The question is at which pressure the lattice parameter a of Ti6Ga16Ni7 (Fm-3m) comes to 11.82 Å to within 0.01 Å. It is answered by calculations with PET-OMat-S in UPET. No setting other than 0, 1.5, 3, 4.5 and 6 GPa can be used in the runs.

First setting: 0 GPa. Result: 11.87 Å. The current result is too high. It is known that pressure usually shortens the lattice parameters, so the search moves to 3 GPa, where the value is 11.78 Å.

A straight line through the last two runs reaches the target at about 1.7 GPa. The nearest available setting is 1.5 GPa, which gives 11.82 Å. That lies within the tolerance, and no further runs are needed.